**Selecting among crystals that contain hafnium by band gap**

This section follows a search through 11 crystals that contain hafnium for a band gap of 2.514 eV, with a tolerance of 0.200 eV, where each candidate was calculated in turn with r2SCAN in Quantum ESPRESSO 7.5. Before these calculations, all structures were relaxed with PBE. Known values of the mean atomic mass for all candidates are collected in the following table.

| candidate | structure | mean atomic mass (u) |
|---|---|---|
| HfTiO4 | P-4m2 | 48.4 |
| ZrHfTi3W3Si8 | Pmm2 | 74.3 |
| ZrHfO4 | P2_1/m | 55.6 |
| HfMoC2 | P-3m1 | 74.6 |
| ZrHfTi2Si4 | Pm | 59.7 |
| Hf3Mn | P4/mmm | 147.6 |
| ZrHfO4 | I4_1/a | 55.6 |
| HfTaSi2 | Cmmm | 103.9 |
| ZrHfTi2S8 | Cmm2 | 51.8 |
| HfTi3O8 | Cm | 37.5 |
| Ba4ZrHf2TiO12 | I4mm | 61.9 |

Since earlier results for crystals that contain hafnium mostly pair a higher mean atomic mass with a smaller band gap, candidates were chosen with this in mind.

Starting with HfMoC2, the calculation yields 0.000 eV. As the result falls short of the target, HfTi3O8, with a lower mean atomic mass of 37.5 u, is calculated next and gives 2.474 eV. The value is close enough to 2.514 eV to identify this crystal as the one sought, after two runs.